The task is to find, among 11 point defects in crystals that contain oxygen, a crystal whose change in volume per atom is -1.793 % to within 0.300 %. Each candidate is calculated in turn with MACE-MPA-0, using MACE 0.3.16. The table below lists the distance to the site's neighbours of every candidate, taken from earlier calculations.

\begin{tabular}{lrrr}
\hline
candidate & crystal structure & defect & mean distance to neighbours (Å) \\
\hline
MgHfSi2O7 & C2 & Al-doped, cell of 44 atoms & 1.993 \\
Li16Nb2N8O & R-3 & S-doped, cell of 27 atoms & 2.378 \\
Sr2CuTeO6 & I4/m & 8.33\% N & 1.959 \\
Bi2SeO2 & I4/mmm & Gd-doped, cell of 25 atoms & 2.333 \\
IrRuO4 & P-42\_1m & Al-doped, cell of 24 atoms & 1.941 \\
Li2ZnSeO & P4/mmm & Pb-doped, cell of 40 atoms & 2.419 \\
TiSiO4 & Cmmm & Ta-doped, cell of 24 atoms & 1.977 \\
KTaO3 & cubic perovskite & 14.3\% Ba & 2.845 \\
LaBi2BrO4 & P4/mmm & 25\% Sn & 2.132 \\
HfO2 & P4\_2/nmc & Ir-doped, cell of 24 atoms & 2.021 \\
Ca3SiO & Imma & P-doped, cell of 30 atoms & 2.639 \\
\hline
\end{tabular}

Earlier results for point defects in crystals that contain oxygen show that those with a larger distance to the site's neighbours mostly have a larger change in volume per atom, and we use this to guide the choice of candidates. The first candidate is Sr2CuTeO6 with 8.33% N, and the calculation gives -0.407 %. Because the value is above the target, we look for a smaller distance to the site's neighbours and take Al-doped IrRuO4 (1.941 Å). Its result is -1.697 %. This matches the target of -1.793 %, so the search stops after two runs.